### The biaxial strain in the (111) plane at which CaO (rock salt) reaches a target mean nearest-neighbour distance

The question here is which biaxial strain in the (111) plane sets the mean nearest-neighbour distance of CaO (rock salt) to 2.372 Å, within 0.002 Å, and we answer it with LDA calculations in Quantum ESPRESSO 7.5. Only the settings -1.6, -0.8, 0, +0.8 and +1.6 % are open to calculation.

We start at −1.6 % and obtain 2.338 Å. So far the result is too low, and stretching a crystal usually moves its atoms apart. The search therefore continues with −0.8 % and obtains 2.347 Å.

From a linear estimate through the last two runs, the target lies at about +1.42 %. The closest setting we can use is +1.6 %, which gives 2.372 Å. This lies within the tolerance of the target, so the search ends.